Among 9 crystals that contain manganese, a crystal with a Fermi velocity of 3.860 ×10⁵ m/s (tolerance 0.100 ×10⁵ m/s) was sought. Each candidate was calculated in turn with revTPSS in VASP 6.6.1. The mean atomic mass of each candidate was already known and is listed below.

| candidate | structure | mean atomic mass (u) |
|---|---|---|
| MnCoTe | half-Heusler | 80.5 |
| MnCoS | half-Heusler | 48.6 |
| MnFeNiPt | P4mm | 91.1 |
| MnCdTeSe | P3m1 | 93.5 |
| MnMo | CsCl type | 75.4 |
| MnBi | NiAs type | 132.0 |
| MnPt3 | Cu3Au type | 160.0 |
| MnAg3 | Cu3Au type | 94.6 |
| MnAl | CsCl type | 41.0 |

For crystals that contain manganese, earlier results indicated that the Fermi velocity was mostly higher where the mean atomic mass was higher. The search made use of this.

The first candidate was MnCoTe, with a Fermi velocity of 4.868 ×10⁵ m/s.

Too high. The next candidate, MnCoS, had a lower mean atomic mass (48.6 u) and gave 2.426 ×10⁵ m/s.

A straight line through the last two results put the target at a mean atomic mass of about 67.3 u. Of the remaining candidates, MnMo came nearest (75.4 u) and gave 3.678 ×10⁵ m/s.

The search was closed after three runs with no crystal found. The guiding rule and the results placed the required mean atomic mass between 75.4 u and 80.5 u. No remaining candidate had a mean atomic mass in that interval. The nearest value recorded was 3.678 ×10⁵ m/s, for MnMo.